Target: a density of 6.830 g/cm³ (tolerance 0.020 g/cm³) for MoSi2 (I4/mmm), to be reached by adjusting the pressure. Method LDA, code ABINIT. Only the settings 0, 5, 10 and 15 GPa are available for runs.

A first calculation at 0 GPa yields 6.453 g/cm³. Pressure raises the density. With the value too low, 10 GPa is the next setting, and it yields 6.721 g/cm³. From the last two runs, a linear estimate gives roughly 14.1 GPa. The closest setting that can be used is 15 GPa. It yields 6.844 g/cm³. This matches the target within tolerance. Three runs in total.